## Searching crystals that contain arsenic for a chosen shear modulus

We look for a crystal among 14 crystals that contain arsenic whose shear modulus is 205 GPa, within 3 GPa. The shear modulus is calculated with PET-OMAD-S, using UPET 0.3.1, for one candidate after the other.

Earlier calculations give the volume per atom for every candidate, as shown in the following table.

\begin{tabular}{lrr}
\hline
candidate & structure & volume per atom (Å³) \\
\hline
BAsO4 & I-4 & 11.63 \\
B4AsN3 & P-43m & 7.70 \\
Zn4SiSn3As8 & C2 & 24.13 \\
Al3Ga2SbAs2P2 & Cm & 22.82 \\
GaAl3As4 & P-43m & 22.88 \\
Nb2AsP & Cm & 16.39 \\
Li2Mg3As2Te & P4/mmm & 20.04 \\
MgSnAs2 & I-42d & 27.57 \\
In5Sb3As2 & Imm2 & 31.92 \\
Al2GaInSb3As & Pm & 28.51 \\
AlGa3As2P2 & Pm & 21.42 \\
Na4Mg3ZnAs4 & I-42m & 22.05 \\
Ga3InAsP3 & P3m1 & 22.06 \\
Ga5Sb4As & R3m & 27.33 \\
\hline
\end{tabular}

We can narrow the search with a trend seen in earlier results for crystals that contain arsenic: those with a larger volume per atom mostly have a lower shear modulus.

For Al3Ga2SbAs2P2, the first candidate, the calculated shear modulus is 37 GPa. That is too low. Moving to a smaller volume per atom, we take B4AsN3, whose volume per atom is 7.70 Å³. Its result is 206 GPa. This result meets the tolerance, so this crystal is the one we wanted.